This section reports on a search for the biaxial strain in its plane at which CaZnCl4 (single layer) attains an ionisation energy of 7.744 eV, with a tolerance of 0.006 eV. All runs use revPBE+D3 in GPAW. Before the present calculations, PBE had been used to relax the crystal structures. Calculations can be carried out only at the following settings: 0, +0.75, +1.5 and +3 %.

The initial run was made at 0 % and produced 7.867 eV. The first run used the setting at one end of the range, and its value came out too high. That leaves only the settings on one side, so +1.5 % is tried next. It gives 7.808 eV. A linear estimate from the last two results places the target at about +3.13 %. The run was made at +3 %, the closest setting available, and yielded 7.746 eV. This lies within the tolerance of the target, and the search is concluded after three runs.